At which biaxial strain in the (001) plane does the density of SiSnTe (P4/nmm) reach 5.971 g/cm³, within 0.008 g/cm³? Calculations with r2SCAN+rVV10 in the unnamed plane-wave code answer this. Only the settings 0, +0.8, +1.6 and +2.4 % are available for runs.

At 0 %, the first run yields 6.072 g/cm³. Here the value is too high, and stretching a crystal usually lowers its density. This points to +1.6 % as the next setting, which yields 5.968 g/cm³. The target, 5.971 g/cm³, is reached within the tolerance, so the search ends. An interpolation between the runs places the exact value of 5.971 g/cm³ at about +1.554 %.